Using GPAW 26.7.0 with LDA, we calculate the density of 11 crystals of three elements, one at a time, looking for a value of 5.68 g/cm³ within 0.30 g/cm³. We already know the mean atomic mass of all the candidates. The values are listed below.

| candidate | structure | mean atomic mass (u) |
|---|---|---|
| IrSbTe | P2_13 | 147.2 |
| ZnPtSn2 | P-3m1 | 124.5 |
| Zn2In2S5 | P-3m1 | 57.9 |
| Ga3InP4 | P-43m | 56.0 |
| NbMoS4 | P-6m2 | 52.8 |
| Al2NiRh | Heusler | 53.9 |
| TaPbSe2 | P-6m2 | 136.5 |
| Ta3SiC2 | P-3m1 | 99.2 |
| TaWN2 | P3m1 | 98.2 |
| Ca3CdHg2 | P-3m1 | 105.6 |
| In4As3P | Pc | 89.4 |

For crystals of three elements, previous calculations suggest that the mean atomic mass and the density tend to rise together. We choose the next candidate on that basis.

First, TaWN2 is calculated, giving a density of 13.67 g/cm³. This is too high, so the next candidate should have a lower mean atomic mass: NbMoS4, with 52.8 u. It gives 5.01 g/cm³. From a straight line through the two most recent results, we need a mean atomic mass of about 56.3 u. Ga3InP4, with 56.0 u, is the closest of the remaining candidates and gives 4.40 g/cm³. The rule of thumb fails here: Ga3InP4 lies further from the target than before. The mean atomic mass is not all that counts, and the search continues. To bring the value up, we pick a crystal with a higher mean atomic mass: Zn2In2S5, at 57.9 u. This gives 5.20 g/cm³. Since the value is too low, we try In4As3P, whose mean atomic mass is higher at 89.4 u. The result is 5.59 g/cm³. The target of 5.68 g/cm³ is met within the tolerance, so this is the crystal we wanted.